In this part we want to find which of 12 crystals that contain copper has a minimum direct gap of 3.2 eV, within 0.1 eV. The minimum direct gap is calculated for one candidate at a time with r2SCAN in VASP. Before these calculations, the crystal structures had been relaxed with PBE.

The table below lists the mean atomic mass of each candidate, which we already know.

```
candidate             mean atomic mass (u)
InCuTe2 (I-42d)                      108.4
Li2Al3CuO6 (C2/m)                     21.2
Cu3Ag3N2 (P-4m2)                      67.8
MgCu2O4 (I4_1/a)                      30.8
InCu7O4 (C2/m)                        52.0
Cu3BiS3 (P2_12_12_1)                  70.8
CuSbS2 (C2/c)                         62.4
CuAgN2O4 (Cm)                         32.9
AlGaCu2O4 (P-6m2)                     36.0
CaCu2O2 (I4_1/amd)                    39.8
BaCu2SnSe4 (Ama2)                     87.4
AlInCu2O4 (Imm2)                      41.6
```

Among crystals that contain copper, earlier results show that a smaller minimum direct gap is mostly found where the mean atomic mass is higher. This guided our choice.

We started with Cu3BiS3, which gives 0.8 eV.

This is too low, so next we tried a crystal with a lower mean atomic mass: Li2Al3CuO6, whose mean atomic mass is 21.2 u. It gives 3.1 eV.

That is close enough, so this is the one.